Calculations with PBE+D3(BJ) in the unnamed code are performed on one candidate at a time to find which of 12 point defects in crystals that contain indium has a defect formation energy of 2.2 eV, within 0.1 eV.

The maximum shift of a host atom of each candidate, known from earlier calculations, is listed in the following table.

```
candidate,crystal structure,defect,max. shift of a host atom (Å)
InSb3Te6,R3m,"Sb vacancy (site 3 of 3), cell of 29 atoms",0.2
GaIn3TeSe3,P3m1,"In-on-Ga antisite, cell of 32 atoms",0.2
In2SeS,Cm,"Se vacancy (site 2 of 4), cell of 31 atoms",0.4
GaIn3Te2Se2,P3m1,"Ga interstitial, cell of 33 atoms",0.2
InBi4SbTe9,P1,"Te vacancy (site 4 of 9), cell of 29 atoms",0.2
AlInSe2,Cm,"Se vacancy (site 1 of 6), cell of 35 atoms",0.6
Ga3InSe4,P3m1,"Se vacancy (site 4 of 4), cell of 31 atoms",0.3
Ga3InTe2Se2,P3m1,"Te vacancy (next to 3 Ga), cell of 31 atoms",0.2
Ga3InSe2S2,P3m1,"S-on-Se antisite (site 1 of 2), cell of 32 atoms",0.0
In4Te2SeS,P3m1,"S vacancy, cell of 31 atoms",0.3
In6Se5S,Cm,"Se vacancy (site 3 of 5), cell of 35 atoms",0.4
Ga3InS4,P3m1,"Ga vacancy (site 1 of 3), cell of 31 atoms",0.8
```

Earlier results for point defects in crystals that contain indium show that those with a larger maximum shift of a host atom mostly have a higher defect formation energy. This trend was used to guide the choice of candidates.

Calculation of the Se vacancy in Ga3InSe4 as the first candidate yields 1.9 eV. The value is too low, and the Se vacancy in In6Se5S, having a larger maximum shift of a host atom of 0.4 Å, is therefore examined. It gives 2.2 eV. The target of 2.2 eV is reached within the tolerance, and the search was completed after two runs with this crystal.